Question: at which biaxial strain in the (010) plane does the in-plane stress of WMoN2 (Pmm2) come to 5.911 GPa, within 0.600 GPa? I answer it with PBE calculations in CP2K. I have no settings other than -1, -0.5, +0.5 and +1 % to work with.

At +0.5 % the result is 3.056 GPa. I need to correct a value that is too low. Given that more stretching needs more tensile stress, the setting to try is +1 %. It yields 6.051 GPa.

That is within the tolerance, so I stop here. Interpolating between runs, I expect exactly 5.911 GPa at about +0.977 %.